At what biaxial strain in the (001) plane does the in-plane stress of Ti2Al5W (Pmm2) come to 1.51 GPa, within 0.40 GPa? The runs below, done with PET-OMat-S in UPET 0.3.1, answer this. Keep in mind that we can run it at -2, -1, +1 and +2 %, and at no other setting.

The first setting tried was −1 %, and it gave −1.82 GPa.

Up to now the value is too low. It is known that more stretching needs more tensile stress. Following that, the search moves on to +2 %, where the result is 3.24 GPa.

A straight line through the last two runs reaches the target at about +1.0 %. The nearest setting available is +1 %, which gave 1.64 GPa.

That meets the target within the tolerance, so there was no need to go further. In all, the search used three runs.